Search over the pressure for TiSiO4 (I4_1md), target lattice parameter a 6.17 Å, tolerance 0.01 Å. Method PET-OMat-S, program UPET. Settings that can be run are limited to 0, 1.5, 3, 4.5 and 6 GPa.

The first calculation, at 0 GPa, yields 6.24 Å. So far the value is too high. The next run uses 3 GPa, chosen because pressure usually shortens the lattice parameters. It gives 6.20 Å. Same direction, further: run at 6 GPa, giving 6.17 Å. That meets the target 6.17 Å within tolerance. Search stopped after three runs.